The search covers 8 films with (0001) faces, and ends when a candidate with an ionisation energy of 5.7 eV, within 0.2 eV, is found. Each revTPSS calculation is done in VASP. The crystal structures were relaxed beforehand with PBEsol. The candidates and their band gap, taken from earlier calculations, are shown below.

| candidate | crystal structure | film | band gap (eV) |
|---|---|---|---|
| Si15Sb2N18(0001) | – | 7 Å, Sb at the surface | 1.6 |
| Si3N4(0001) | – | 7 Å, N at the surface | 2.1 |
| SiO2(0001) | P3_121 | 9.1 Å | 4.0 |
| Si5Se2O8(0001) | – | 9 Å, Se at the surface | 2.7 |
| GeO2(0001) | P3_121 | 5.7 Å | 2.4 |
| SrCd2As2(0001) | P-3m1 | 14.7 Å | 0.4 |
| MgSnO3(0001) | R-3 | 18.8 Å | 3.0 |
| Na3Sb(0001) | P6_3/mmc | 14.2 Å | 0.7 |

For films with (0001) faces, previous results suggest that the ionisation energy is mostly higher when the band gap is larger, and the candidates are chosen with this in mind. Starting with MgSnO3(0001), the result is 6.1 eV. This is too high, so a crystal with a smaller band gap is tried next: Si5Se2O8(0001), whose band gap is 2.7 eV. It gives 6.6 eV. For Si5Se2O8(0001) the result moves away from the target, which shows that the band gap does not decide everything. As the result is too high, the search moves to a smaller band gap, choosing Si3N4(0001) (2.1 eV). This gives 5.8 eV. This crystal is therefore the one that was looked for, and no further candidates need checking.